The target is a density of 8.71 g/cm³ for TaCr5N6 (P-6m2), within 0.01 g/cm³. The corresponding pressure is located by a sequence of PBE calculations in VASP. Only the settings 0, 3, 6 and 12 GPa are accessible to the calculations.

At 0 GPa, the first calculation yields 8.42 g/cm³. The current value is too low. It is known that pressure raises the density. The search therefore moves to 3 GPa, which yields 8.50 g/cm³. A linear estimate from the last two runs gives about 10.9 GPa. Since 12 GPa is the nearest available setting, it is used next, yielding 8.71 g/cm³. The target, 8.71 g/cm³, is thus reached within the tolerance after three runs.